Using UPET 0.3.1 with PET-OMat-S, runs at several values of the biaxial strain in the (0001) plane are made until the in-plane stress of MoN (WC type) is within 2.0 GPa of -8.6 GPa. Runs are available only at the following settings: -3, -1.5, +1.5 and +3 %.

The search starts at +3 %, which gives 13.9 GPa.

At this point the value is too high. We know that more stretching needs more tensile stress. Following that, the next choice is -1.5 %, and the result is -8.5 GPa.

This is close enough to -8.6 GPa, so no further runs are needed.